The question addressed here is which of 9 gallium-doped crystals that contain nitrogen reaches a change in volume per atom of 0.56 %, allowing a deviation of 0.08 %. Candidates were calculated singly with PET-OMAD-S in UPET. Values of the distance to the site's neighbours from earlier calculations are available for all candidates and are shown in the table.

| candidate | crystal structure | defect | mean distance to neighbours (Å) |
|---|---|---|---|
| ScAlN2 | R-3m | Ga-doped, cell of 28 atoms | 2.131 |
| Al2InN3 | P3m1 | Ga-doped, cell of 36 atoms | 1.989 |
| ScN | rock salt | Ga-doped, cell of 32 atoms | 2.217 |
| Al2In4PN5 | Cm | Ga-doped, cell of 24 atoms | 2.017 |
| Ti2InN | P6_3/mmc | Ga-doped, cell of 32 atoms | 2.967 |
| Ge3Sn3N8 | Imm2 | Ga-doped, cell of 28 atoms | 2.018 |
| Si3Ge3N8 | R-3m | Ga-doped, cell of 28 atoms | 2.005 |
| TiN | rock salt | Ga-doped, cell of 32 atoms | 2.085 |
| ScZr2InN4 | R3m | Ga-doped, cell of 32 atoms | 2.218 |

In earlier results for gallium-doped crystals that contain nitrogen, crystals with a larger distance to the site's neighbours have mostly shown a smaller change in volume per atom. This observation is used to choose among the candidates.

The search begins with Ga-doped Si3Ge3N8, which gives 1.96 %. The next candidate is Ga-doped ScZr2InN4, selected for its larger distance to the site's neighbours of 2.218 Å, since the previous value was too high. Its result is -1.45 %. The last two results define a straight line. It reaches the target at a distance to the site's neighbours of about 2.092 Å. Among those left, Ga-doped TiN is closest, at 2.085 Å, and gives 0.24 %. Linear estimate from the last two results: a distance to the site's neighbours of about 2.060 Å. The closest remaining candidate is Ga-doped Ge3Sn3N8, at 2.018 Å. It gives 0.57 %. The result falls within the tolerance, so this crystal is the one that was looked for, and the search ends after four runs.